The heat capacity at 300 K of Pd (fcc) as a function of share of Pd replaced by Ru

The aim was to find the share of Pd replaced by Ru at which the heat capacity at 300 K of Pd (fcc) came to 24.84 J/(K·mol of atoms), within 0.05 J/(K·mol of atoms). The runs used PBEsol in VASP 6.6.1. Only a fixed set of settings was available for the simulations: 0, 25, 50, 75 and 100 %.

The initial run was made at 25 % and gave 25.26 J/(K·mol of atoms).

The first value was too high. Without knowing which way to move, we ran a second calculation at 75 %, which gave 24.85 J/(K·mol of atoms). With that, the target of 24.84 J/(K·mol of atoms) was met, and the search stopped.